On the work function of films that contain germanium and the choice of a crystal with a set value

The question is which of 10 films that contain germanium has a work function of 4.98 eV, within 0.04 eV. The work function is calculated with PBEsol in GPAW, one candidate at a time.

Values of the mean nearest-neighbour distance from earlier calculations are available for all candidates and are given in the table.

```
candidate        crystal structure                     film  mean nearest-neighbour distance (Å)
WSiGe(100)                    C2/m                    4.0 Å                               2.5405
Ta2GeTe(010)                  Imm2                    7.2 Å                               2.6236
Si2Ge2SnC(010)                Imm2                    7.7 Å                               2.2351
TiTaSi2Ge2(100)                 C2                    8.5 Å                               2.5615
Ti2SiGe3(001)                 P2/c                    8.7 Å                               2.5611
Ti2SiGe(100)                  C2/m                    8.7 Å                               2.6092
Co3Ge2(11-20)                P-6m2                    7.8 Å                               2.3313
CoRuSiGe(110)                 P4mm                    8.8 Å                               2.3336
CdGeTe2(100)                     –  12 Å, Cd at the surface                               2.8729
Si2GeC(10-10)               P6_3mc                    8.8 Å                               2.0232
```

The choice was guided by earlier results for films that contain germanium, in which a larger mean nearest-neighbour distance usually accompanied a smaller work function.

For Ti2SiGe3(001), the first crystal calculated, the work function is 4.00 eV. The value being too low, the search turns to Si2GeC(10-10), which has a smaller mean nearest-neighbour distance (2.0232 Å). Its calculated value is 5.05 eV. This is too high, so a crystal with a larger mean nearest-neighbour distance is taken next: Co3Ge2(11-20), with a mean nearest-neighbour distance of 2.3313 Å. It gives 4.92 eV. A linear estimate from the two latest results places the target near a mean nearest-neighbour distance of 2.1891 Å. The nearest remaining crystal is Si2Ge2SnC(010) (2.2351 Å), which yields 4.96 eV. This crystal is therefore the one that was sought, and the search ended there.